# ZnSnO3 (R3m): adjusting biaxial strain in the (0001) plane to reach a required mean nearest-neighbour distance

In this example, runs with PET-MAD-S 1.6+D3(BJ) in UPET 0.3.1 are made at different settings of biaxial strain in the (0001) plane until the mean nearest-neighbour distance of ZnSnO3 (R3m) lies within 0.001 Å of 2.028 Å. Runs can be carried out at -1.2, 0, +1.2 and +2.4 %, and at no other setting.

The search starts at +2.4 %. The result there is 2.040 Å. The current value is too high, and stretching a crystal usually moves its atoms apart. Accordingly, 0 % is chosen next. It gives 2.028 Å. This agrees with the target of 2.028 Å to within the tolerance, which ends the search after two runs.